Locating a target maximum zone-centre phonon frequency without LO shift for La2O3 (P-3m1) by scanning the biaxial strain in the (0001) plane

We determine the biaxial strain in the (0001) plane at which the maximum zone-centre phonon frequency without LO shift of La2O3 (P-3m1) reaches 444.6 cm⁻¹ within 0.6 cm⁻¹, using PBEsol calculations in VASP. The accessible settings are limited to -2.4, -1.2, 0, +1.2 and +2.4 %.

A first calculation at 0 % returns 439.0 cm⁻¹. The value falls short of the target. Since a single run gives no direction, we try -1.2 % next, obtaining 441.5 cm⁻¹. Next comes -2.4 %, the setting closest to the linear estimate of about -2.7 %. It gives 444.5 cm⁻¹. Agreement with the target of 444.6 cm⁻¹ is within the tolerance, which concludes the search after three runs.